## Locating a crystal with a given minimum direct gap among crystals of two elements

The search is among 9 crystals of two elements. The target is a minimum direct gap of 2.7 eV, within 0.1 eV. Calculations are made singly, with LDA in PySCF. A separate method, r2SCAN, was used earlier to relax the structures.

The candidates are listed below, with their known mean atomic mass.

```
candidate          mean atomic mass (u)
TlI (CsCl type)                  165.64
ZnTe (wurtzite)                   96.49
Si3Sn (Pmn2_1)                    50.74
B6Sb (R-3m)                       26.66
LiF (CsCl type)                   12.97
B6As (R-3m)                       19.97
GaN (zinc blende)                 41.87
GaN (NiAs type)                   41.87
RuS2 (Pa-3)                       55.06
```

It has been found for crystals of two elements that, where the mean atomic mass is higher, the minimum direct gap is mostly smaller. This guides the search.

The first candidate is B6Sb. Its minimum direct gap comes out as 2.4 eV. Too low a value is found. Next comes B6As, whose mean atomic mass is lower, at 19.97 u. The result is 2.7 eV. This crystal meets the requirement. The search is finished after two runs.